### Matching a required electron affinity within films that contain tin

The search covers 10 films that contain tin and seeks an electron affinity of 4.421 eV, within 0.070 eV. The electron affinity of each candidate is calculated separately with r2SCAN+rVV10 in the unnamed plane-wave code.

Earlier calculations give the mean nearest-neighbour distance of each candidate, listed in the following table.

| candidate | crystal structure | film | mean nearest-neighbour distance (Å) |
|---|---|---|---|
| SnPbSeS(11-20) | R3m | 6.4 Å | 2.6298 |
| BeCdSn2P4(100) | I-4 | 14.2 Å | 2.3130 |
| SnPb2Te2Se(10-10) | P-3m1 | 11.8 Å | 2.9856 |
| Sn3PbO8(010) | Cmmm | 10.4 Å | 2.0340 |
| HfSnO4(010) | Cmmm | 10.4 Å | 2.0153 |
| CaSnO3(11-20) | R-3 | 5.5 Å | 2.0519 |
| Ca2SnO4(100) | Pbam | 8.6 Å | 2.1204 |
| ZnSnAsP(010) | Cc | 8.1 Å | 2.4084 |
| Ba4CdHgSn2(10-10) | R-3m | 3.5 Å | 3.3579 |
| SnPb2Se3(11-20) | P-3m1 | 8.5 Å | 2.8021 |

Within films that contain tin, earlier results link a larger mean nearest-neighbour distance to a smaller value of electron affinity in most cases. The candidates are chosen accordingly. The search starts with HfSnO4(010), whose electron affinity comes out as 5.281 eV. Because the result is too high, BeCdSn2P4(100) is calculated next. Its mean nearest-neighbour distance of 2.3130 Å is larger, and it yields 4.733 eV. A linear estimate from the last two results puts the target near a mean nearest-neighbour distance of 2.4825 Å. The nearest remaining candidate is ZnSnAsP(010) (2.4084 Å), which yields 4.464 eV. This is the crystal that was looked for, and the search ends.